Screening crystals that contain titanium for a target mean nearest-neighbour distance

Calculations with PBE+D3(BJ)-ATM in the unnamed code were made, one candidate at a time, to find which of 12 crystals that contain titanium reached a mean nearest-neighbour distance of 2.0478 Å, within 0.0080 Å.

The search made use of the mean atomic mass, known for every candidate, as listed in the following table.

| candidate | structure | mean atomic mass (u) |
|---|---|---|
| ZrTiSe2S2 | P3m1 | 60 |
| TiWO4 | P-42_1m | 49 |
| Ba2HfTiO6 | Pmm2 | 60 |
| TiN | rock salt | 31 |
| HfTi4RuC2N4 | C2 | 46 |
| ZrTiO4 | P4/mmm | 34 |
| HfTi2CN2 | Imm2 | 52 |
| Ti2RuCN2 | Imm2 | 39 |
| TiWO4 | Cmmm | 49 |
| TiO2 | rutile | 27 |
| TiSiO4 | P2_1/c | 23 |
| TiO2 | P4_2/mnm | 27 |

In selecting candidates, I relied on the trend found earlier for crystals that contain titanium: those with a higher mean atomic mass mostly showed a larger mean nearest-neighbour distance. The first candidate was Ba2HfTiO6, whose mean nearest-neighbour distance came out as 2.1419 Å. Since the result was too high, the next candidate was chosen with a lower mean atomic mass. This was HfTi2CN2 (52 u), which gave 2.1391 Å. The value exceeded the target, and HfTi4RuC2N4, whose mean atomic mass of 46 u was lower, was calculated next. It gave 2.0906 Å. The last two results, joined by a straight line, pointed to a mean atomic mass of about 41 u. The nearest remaining candidate, Ti2RuCN2 with 39 u, gave 2.0489 Å. With this result the crystal being looked for had been found, after four runs.